The aim is a lattice parameter a of 3.754 Å for Co2Ni2RuSi10 (I4mm), with a tolerance of 0.004 Å. The required pressure is located by a series of PBEsol calculations in VASP. The settings considered here are restricted to 0, 4, 8 and 12 GPa.

At 0 GPa, a value of 3.784 Å is obtained.

It is known that pressure usually shortens the lattice parameters. With the current value too high, the calculation was therefore repeated at 4 GPa, which yielded 3.756 Å. The result is therefore sufficiently close to the target of 3.754 Å, and no further runs were needed.